The thickness of a film with (11-20) faces required for HgCdTe2 (P3m1) to have an electron affinity of 3.875 eV, within a tolerance of 0.040 eV, is found through a series of HSE06 calculations in VASP 6.6.1. The crystal structures were relaxed beforehand with r2SCAN. Runs can be carried out at 4.6, 6.9, 9.2 and 11.5 Å, and at no other setting.

A first calculation at 11.5 Å yields 4.036 eV.

The value from the first run, made at the end of the available range, is too high. The search accordingly moves to the settings that remain on one side, beginning with 9.2 Å, which gives 3.880 eV. The target of 3.875 eV is thereby met within the tolerance, and the search ends after two runs.